We want to find the biaxial strain in the (111) plane at which BAs (zinc blende) has a density of 5.28 g/cm³, allowing a tolerance of 0.02 g/cm³. The calculations use MS2 in GPAW. We were able to run the calculations at -1.6, -0.8, 0, +0.8 and +1.6 %, and at no other settings.

A first calculation at 0 % gives a value of 5.23 g/cm³.

With the value too low, the choice of the next setting follows from the fact that stretching a crystal usually lowers its density. Accordingly, -1.6 % is tried next, and it yields 5.38 g/cm³.

From a straight line through the latest two values, the target falls at roughly -0.53 %. Running the nearest setting, -0.8 %, gives 5.31 g/cm³.

No setting among those available is within the tolerance. The results for the neighbouring settings -0.8 % and 0 % enclose the target of 5.28 g/cm³, and the nearer one is -0.8 % with 5.31 g/cm³. If the result varies linearly between them, the target corresponds to about -0.50 %.